We want the share of Pb replaced by P at which the density of KPb2 (cubic Laves) reaches 5.5 g/cm³, within 0.2 g/cm³, and we find it with r2SCAN calculations in VASP. The runs are limited to 0, 25, 50, 75 and 100 %, and nothing in between.

Running first at 75 %, we get 4.4 g/cm³. We need a higher value but can't tell the direction from one run, so we check 25 %. It gives 6.4 g/cm³. If we draw a straight line through the last two points, it reaches the target near 48 %. We run the closest available setting, 50 %, and get 5.5 g/cm³. Close enough: the result sits within the tolerance, so the search ends here.